We searched for the strain along [100] under uniaxial stress that gave Cs2AgBiBr6 (P4/mmm) a volume per atom of 37.59 Å³, within 0.07 Å³. The calculations used PBEsol in SIESTA. Runs were possible only at 0, +1.5, +3 and +4.5 %.

We started at +1.5 %. The result was 37.03 Å³. So far the result was too low. It is known that stretching a crystal usually gives it more volume. That pointed to +3 % as the next setting. The run gave 37.38 Å³. Fitting a straight line to the last two points gave about +3.9 %. At +4.5 %, the nearest available setting, the value was 37.74 Å³. Results for the neighbouring settings +3 % and +4.5 % bracketed the target of 37.59 Å³. Neither was close enough. The best was +4.5 %, with 37.74 Å³. A straight line between the two results hit the target at about +3.9 %. No setting was found.